### Biaxial strain in the (001) plane and the volume per atom of ReMoO6 (P4/mmm)

For ReMoO6 (P4/mmm), the question was at which biaxial strain in the (001) plane its volume per atom would equal 13.278 Å³, within 0.050 Å³. It was answered with LDA calculations run in VASP 6.6.1. The calculations could be set up only at the following settings: -2, -1, 0, +1 and +2 %.

The search began at +1 %, which gave 13.512 Å³.
The last value was too high. The next setting, 0 %, was taken from the side indicated by the fact that stretching a crystal usually gives it more volume, and the run gave 13.272 Å³.
Since this lay within the tolerance, the search was complete.
Interpolating between the runs put exactly 13.278 Å³ at about +0.03 %.